Reaching a wanted lattice parameter c in ZrNbSi2 (Pmmm) by adjusting the pressure

The question for ZrNbSi2 (Pmmm) is this: at which pressure does its lattice parameter c come to 4.50 Å, within 0.01 Å? Calculations with PBEsol in VASP will tell us. Here the choice is limited: a run can be performed at 0, 2.5, 5, 7.5 and 10 GPa, and at no other setting.

Our first run is made at 0 GPa and returns 4.66 Å. To correct a value that is too high, we use the fact that pressure usually shortens the lattice parameters. It points to 5 GPa as the next setting, for which we find 4.57 Å. By a linear estimate from the last two runs, the target should lie at about 8.9 GPa. The run at 10 GPa, the nearest setting available, gives 4.50 Å. Since this is within the tolerance of the target, the search ends at this point.

To summarise the procedure, the table lists every run described so far, in the sequence in which it was performed.

| pressure (GPa) | c (Å) |
|---|---|
| 0 | 4.66 |
| 5 | 4.57 |
| 10 | 4.50 |